Adjustment of share of Zn replaced by Cd to obtain a prescribed Debye temperature for ZnS (zinc blende)

The target is a Debye temperature of 352.0 K for ZnS (zinc blende), with an accepted deviation of 7.0 K. The required share of Zn replaced by Cd is found from a series of PBEsol calculations in VASP 6.6.1. Only the settings 0, 25, 50, 75 and 100 % are available for runs.

The first run is made at 100 % and gives 217.9 K. With the first run made at a limit of the range and its value too low, settings on only one side are left for consideration. 50 % is selected next. The result is 276.2 K. Moving on in the same direction, a run at 25 % is made, giving 306.3 K. The last step went in the right direction but not far enough, so the next run is made further on, at 0 %. It gives 356.0 K. This is within the tolerance around the target of 352.0 K, and the search is ended after four runs.

The table below lists each run described above, in the order of execution.

```
share replaced (%)  elastic Debye temperature (K)
100                                         217.9
50                                          276.2
25                                          306.3
0                                           356.0
```